## Screening films with (110) faces for a target ionisation energy

This search aimed to find, among 11 films with (110) faces, one whose ionisation energy came within 0.2 eV of 8.7 eV. Each candidate was calculated in turn with HSE06 using the unnamed plane-wave code. These calculations were based on structures that had earlier been relaxed with r2SCAN.

The table below lists the band gap of the candidates, as obtained in earlier calculations.

| candidate | crystal structure | film | band gap (eV) |
|---|---|---|---|
| Li2VO2F(110) | C2/m | 7.9 Å | 1.839 |
| TiNiGe(110) | half-Heusler | 7.9 Å | 0.410 |
| AlN(110) | zinc blende | 13.9 Å | 3.957 |
| Ti2GaPt2Sb(110) | I-42d | 10.7 Å | 0.232 |
| HfO2(110) | P4_2/mnm | 13.8 Å | 5.358 |
| LuVO4(110) | I4_1/amd | 7.5 Å | 4.181 |
| Hf2InPt2Sb(110) | I-42d | 4.5 Å | 0.289 |
| BiAsSe(110) | Pnma | 5.2 Å | 1.521 |
| Mg2Ge(110) | antifluorite | 9.0 Å | 0.766 |
| TaCrO4(110) | I4_1md | 4.6 Å | 3.629 |
| LaNiBi(110) | half-Heusler | 7.0 Å | 0.267 |

Among films with (110) faces, earlier results had shown that a larger band gap was mostly accompanied by a higher ionisation energy. I used this to choose the next candidate.

1. The first candidate was TiNiGe(110), whose ionisation energy came out as 4.3 eV.
2. This was too low, so a crystal with a larger band gap was tried next: LuVO4(110), with a band gap of 4.181 eV. It gave 8.6 eV.

With this result the crystal being looked for had been found, after two runs.